To identify a crystal with a maximum atomic spin moment of 3.403 μB (tolerance 0.090 μB) among 10 films with (111) faces, PBEsol calculations were run in FLEUR for one candidate at a time. Before the properties were calculated, each structure had been relaxed at the PBE level.

The density of states near the Fermi level of each candidate, known from earlier calculations, is listed below.

```
candidate       crystal structure                     film  DOS within 0.2 eV of the Fermi level (states/eV per atom)
Fe3Pt2Os3(111)                  –   9 Å, Os at the surface                                                       1.08
Ni3Pt(111)             Cu3Au type                    4.2 Å                                                       1.87
Fe3Pt(111)                      –   9 Å, Fe at the surface                                                       1.22
FeNi2(111)                      –  12 Å, Fe at the surface                                                       1.47
PtRh(111)                       –   9 Å, Rh at the surface                                                       2.08
Ni6PtGe(111)                    –   8 Å, Ge at the surface                                                       1.58
Ni2Pd(111)                      –  12 Å, Pd at the surface                                                       1.52
Ni3Cu3Pd2(111)                  –   8 Å, Cu at the surface                                                       1.27
MnZn3(111)             Cu3Au type                    4.4 Å                                                       0.56
Co3Ni3Pd2(111)                  –   8 Å, Co at the surface                                                       1.30
```

For films with (111) faces, previous results indicated that a higher density of states near the Fermi level was mostly accompanied by a smaller maximum atomic spin moment. This trend was used to choose the next candidate. The first candidate was Fe3Pt(111), for which the maximum atomic spin moment came out as 2.878 μB. Since the value fell short of the target, the next candidate had a lower density of states near the Fermi level. This was Fe3Pt2Os3(111) (1.08 states/eV per atom), which gave 2.477 μB. With Fe3Pt2Os3(111), the value departed from the target, contrary to the guide. Since the density of states near the Fermi level was evidently not the only influence, more candidates were tried. As the last result was too low, the search moved to a lower density of states near the Fermi level and took MnZn3(111) (0.56 states/eV per atom), giving 3.400 μB. This matched the target of 3.403 μB within the tolerance, so this crystal was the one being looked for.